# Finding a crystal with a given work function among films with (110) faces

Calculations with PBEsol in SIESTA were used to find, among 16 films with (110) faces, one whose work function is 3.044 eV, within 0.060 eV. One candidate was calculated at a time. The mean nearest-neighbour distance of each candidate is known from earlier calculations and is listed below.

| candidate | crystal structure | film | mean nearest-neighbour distance (Å) |
|---|---|---|---|
| V(110) | bcc | 12.7 Å | 2.5043 |
| LiMg(110) | CsCl type | 14.5 Å | 2.9346 |
| Cu(110) | fcc | 7.6 Å | 2.4651 |
| TaAlNiRu(110) | P4mm | 8.4 Å | 2.5198 |
| MgPd(110) | CsCl type | 11.3 Å | 2.6871 |
| Al3Cu5Au2(110) | – | 10 Å, Au at the surface | 2.5498 |
| In2Cu3Au9Sn4(110) | – | 8 Å, Sn at the surface | 2.7763 |
| LiIn2Ru(110) | Heusler | 4.5 Å | 2.7316 |
| NaBi(110) | P4/mmm | 9.6 Å | 3.2729 |
| In2CuAu3(110) | – | 8 Å, In at the surface | 2.7710 |
| LiCuPd2(110) | Heusler | 4.2 Å | 2.5561 |
| MnCoPt2(110) | – | 8 Å, Mn at the surface | 2.6100 |
| LaAu2(110) | – | 8 Å, Au at the surface | 2.8550 |
| HfCo(110) | – | 9 Å, Hf at the surface | 2.5693 |
| ZnCu(110) | CsCl type | 6.2 Å | 2.4955 |
| Mn2CoAu(110) | P4/mmm | 8.4 Å | 2.4993 |

For films with (110) faces, a larger mean nearest-neighbour distance has been found in earlier results to go mostly with a smaller work function. The choice was guided by this.

A value of 4.262 eV was obtained for LiCuPd2(110), the first candidate.

To bring the result down, LaAu2(110) was taken next, as its mean nearest-neighbour distance of 2.8550 Å is larger. It gave 3.046 eV.

The target of 3.044 eV is met within the tolerance, so this crystal is the one that was sought.